The aim is to find the biaxial strain in the (100) plane at which Si2GeN4 (Pm) has a volume per atom of 11.13 Å³, to within 0.01 Å³. I use PET-OMat-S in UPET 0.3.1. The settings I can compute are limited to -1, -0.5, 0, +0.5 and +1 %.

Run one, at 0 %: 11.27 Å³.

My current result is too high, and stretching a crystal usually gives it more volume. I therefore chose -1 % and obtained 11.13 Å³.

This result lies within the tolerance of the target, and I stop after two runs.